Setting the volume per atom of Hf (hcp) through adjustment of the uniaxial strain along x

This section determines, by LDA calculations in the unnamed plane-wave code, the uniaxial strain along x that brings the volume per atom of Hf (hcp) to 21.03 Å³ with a tolerance of 0.04 Å³. The available runs are restricted to -3, -2.5, -2, -1.5, -1, -0.5, 0, +0.5, +1, +1.5, +2, +2.5 and +3 %.

Run one is made at -2.5 % and gives 20.31 Å³. It is known that stretching a crystal usually gives it more volume. With the present value too low, the search therefore moves to +0.5 %, which returns 20.93 Å³. A straight line through the last two runs reaches the target at about +0.98 %. The nearest available setting is +1 %, which gives 21.04 Å³. The result is within tolerance, which concludes the search.

A summary of the runs, in the order in which they were undertaken, is given in the following table.

```
strain (%)  volume per atom (Å³)
-2.5                       20.31
0.5                        20.93
1                          21.04
```